The question here is which biaxial strain in the (001) plane sets the strain normal to the plane of Fe2Co2NiPt (Amm2) to 3.44 %, within 0.30 %, and we answer it with PBE calculations in VASP 6.6.1. Only the settings -2, -1, +1 and +2 % are open to calculation.

The first run, at -1 %, gives 1.66 %. The current result is too low. It is known that a crystal that is stretched in a plane usually gets thinner across it. The search accordingly steps to -2 %, where the value becomes 3.57 %. The result meets the target within the tolerance, and the search stops after two runs. An interpolation between the runs places exactly 3.44 % at about -1.93 %.